## Finding the biaxial strain in the (001) plane that gives InF3 (ReO3 type) the wanted volume per atom

The question is at which biaxial strain in the (001) plane the volume per atom of InF3 (ReO3 type) reaches 16.60 Å³, within 0.06 Å³. We answer it with r2SCAN calculations in GPAW 26.7.0. We can only run the calculation at a fixed set of settings, namely -3.6, -2.4, -1.2 and 0 %.

Our first setting is 0 %, and it gives 17.72 Å³. The value so far is too high. We know that stretching a crystal usually gives it more volume, so the next setting should lie on the side that corrects this. That points to -2.4 %, which gives 16.97 Å³. A straight line through the last two results hits the target at roughly -3.6 %. The nearest setting to that is -3.6 %, which gives 16.60 Å³. That meets the target of 16.60 Å³ within the tolerance. The search took three runs in total.